Calculations with HSE06@PBE in GPAW are used to determine the strain along [001] under uniaxial stress at which the band gap of SiGe3O8 (P2/m) equals 3.699 eV, within 0.005 eV. The geometries were taken from an earlier relaxation carried out with PBE. Calculations can be carried out at the following settings only: -1.6, -0.8, 0, +0.8 and +1.6 %.

A first run is made at 0 %, and a value of 3.676 eV is obtained. This is too low, and from a single run the direction of the next step cannot be known. A second run is therefore made at +0.8 %, giving 3.657 eV. A straight-line estimate from the last two runs gives approximately −0.97 %. The nearest possible setting, −0.8 %, is taken, and a value of 3.702 eV results. The required value, 3.699 eV, is reproduced within the tolerance, and the search is concluded.